Question: for which biaxial strain in the (010) plane is the minimum direct gap of Li2PNO2 (Cmc2_1) equal to 5.999 eV, within 0.020 eV? I settle it with calculations at the revPBE+D3(BJ) level in SIESTA 5.4.2. The settings available to me are 0, +1, +2 and +3 %, and nothing in between.

My first calculation is at 0 %, and the result is 6.098 eV.

Starting from the extreme setting gave a value that is too high, so I move inward to +2 %. The result is 5.878 eV.

I draw a straight line through the last two results. It meets the target near +0.9 %, so I run at +1 %, the closest setting, and get 5.993 eV.

The result lies within the tolerance, and I end the search.